Finding the biaxial strain in the (001) plane that gives NbMo3SeS7 (Pm) the in-plane stress we want

We run VASP 6.6.1 with r2SCAN+D3(BJ) on NbMo3SeS7 (Pm) and change the biaxial strain in the (001) plane until the in-plane stress lands on 7.32 GPa, within 0.80 GPa. The settings we can actually compute are -3, -1.5, +1.5 and +3 %, and that is the full list.

The first run, at -3 %, gives -8.88 GPa. Right now we are too low. Here the physics helps: more stretching needs more tensile stress. That points us to +1.5 %, which gives 3.86 GPa. We take a linear estimate through the last two runs: about +2.7 %. The nearest available setting, +3 %, gives 7.34 GPa. We now hit 7.32 GPa within the tolerance, which finishes the search after three runs.

Here are all the runs we just went through, in the order we made them.

| strain (%) | in-plane stress (GPa) |
|---|---|
| -3 | -8.88 |
| 1.5 | 3.86 |
| 3 | 7.34 |